The question addressed is at which biaxial strain in the (010) plane the density of ZnCd2C3N6 (C2/m) comes to 4.66 g/cm³, within 0.01 g/cm³. It is answered with PBEsol calculations in GPAW. No settings other than -1, 0, +1 and +2 % can be used for runs.

A value of 4.71 g/cm³ results from the initial run at 0 %. The value obtained so far is too high. Since stretching a crystal usually lowers its density, +1 % was run next, and 4.66 g/cm³ was obtained. The target of 4.66 g/cm³ is thereby met within the tolerance. No further runs are needed.